## Finding the biaxial strain in the (0001) plane that gives CsMnI3 (P6_3/mmc) a chosen mean nearest-neighbour distance

This record follows a search for the biaxial strain in the (0001) plane that brings the mean nearest-neighbour distance of CsMnI3 (P6_3/mmc) to 3.1100 Å, within 0.0020 Å. All runs used CHGNet 0.3.0 in the chgnet package. Results can be looked up for the settings -3.6, -2.4, -1.2 and 0 %, but not for any intermediate setting.

We start at 0 %, which gives 3.1466 Å. We know that stretching a crystal usually moves its atoms apart. With the value too high, the next run uses -1.2 % and gives 3.1299 Å. The last two runs, joined by a straight line, point to about -2.6 %. The nearest available setting is -2.4 %. It gives 3.1113 Å. This meets the target within the tolerance. In total the search took three runs.